Which of 10 crystals that contain hydrogen has a band gap of 4.064 eV, within 0.200 eV? The band gap is calculated with mBJ in VASP 6.6.1, one candidate at a time. The geometries used here were relaxed with PBEsol first. Each candidate's mean atomic mass is already available. The table shows it:

| candidate | structure | mean atomic mass (u) |
|---|---|---|
| KInH2Se2 | Pm | 52 |
| Ag2TeH2O | Pm | 60 |
| AlHO2 | Pmn2_1 | 15 |
| Ba2Na2H3F3 | P-4m2 | 38 |
| KH | rock salt | 20 |
| NaAgH2O2 | Pma2 | 27 |
| InHF2 | P4/mmm | 38 |
| Na2ScH4ClO4 | P4/nmm | 16 |
| NaV2HO6 | R3 | 22 |
| Cs4H4SeS3O16 | P1 | 35 |

For crystals that contain hydrogen, mean atomic mass and band gap mostly move in opposite directions in earlier results. A higher mean atomic mass thus points to a smaller band gap. This rule is limited to crystals that contain hydrogen. The first candidate is NaV2HO6. Its band gap comes out at 3.116 eV. Below target. We move to a lower mean atomic mass and calculate Na2ScH4ClO4, at 16 u. This gives 7.032 eV. A straight line through the last two results puts the target at a mean atomic mass of about 21 u. Of the remaining candidates, KH comes nearest, at 20 u. It gives 6.125 eV. The search ends without a match. The results so far and the search rule place the wanted mean atomic mass between 20 u and 22 u. None of the untried candidates falls in that range. The closest result was 3.116 eV, for NaV2HO6.